The task is to tune the biaxial strain in the (001) plane for HfC (rock salt) until its volume per atom is 12.583 Å³, give or take 0.020 Å³. Each run is a PBE calculation in Quantum ESPRESSO. The setting is limited to a fixed set. It can take -2.4, -1.6, -0.8 and 0 %, and nothing in between.

The first run is at −2.4 %. It gives 12.115 Å³. The value so far is too low. Since stretching a crystal usually gives it more volume, the next setting is −0.8 %. It gives 12.430 Å³. A straight line through the last two runs reaches the target at about −0.02 %. The nearest available setting is 0 %. It gives 12.587 Å³. The tolerance is met, and no further run is needed.